This section seeks the strain along the line at right angles to a shortest lattice vector under uniaxial stress that brings the electron affinity of WMoS4 (single layer) to 3.969 eV, within 0.006 eV. The calculations are done with PBEsol in VASP. Within this work, runs are possible at -0.75, 0, +0.75 and +1.5 % and at no other settings.

At 0 %, the first run yields 4.005 eV. Since the value is too high and one run alone cannot show the direction, a second run follows at +1.5 %, giving 4.092 eV. Drawing a straight line through the last two results puts the target at about -0.62 %, so the next run is at -0.75 %, the nearest setting available. It gives 3.970 eV. With this value inside the tolerance, the search is complete after three runs.